It is to be determined at which thickness of a film with (110) faces the density of states near the Fermi level of MgPtSb (half-Heusler) reaches 0.57 states/eV per atom, within 0.01 states/eV per atom. This is answered by calculations with PBE in Quantum ESPRESSO 7.5. Only the settings 4.5, 6.7, 9 and 11.2 Å are available for runs.

The search is started at 4.5 Å, where 0.62 states/eV per atom is found.

With the first run made at a limit of the range and its value too high, settings on only one side are left for consideration. 6.7 Å is selected next. The result is 0.57 states/eV per atom. This is within the tolerance around the target of 0.57 states/eV per atom, and the search is ended after two runs.